**Finding the thickness of a film with (111) faces that gives Mg2C (antifluorite) a chosen minimum direct gap**

For Mg2C (antifluorite), we search for the thickness of a film with (111) faces that brings the minimum direct gap to 1.46 eV, accepting any result within 0.01 eV. All runs use HSE06 in VASP. Runs are available at 9.4, 12.5, 15.7 and 18.8 Å and at no other settings.

At 12.5 Å, the starting point, the calculation yields 1.38 eV. This is too low. With a single run we cannot tell which direction to move, so a second run is made at 18.8 Å. It gives 1.52 eV. Since the results at 12.5 Å and 18.8 Å bracket the target, we try 15.7 Å, which lies between the two, and get 1.46 eV. The result is close enough to the target of 1.46 eV, and no further runs are needed.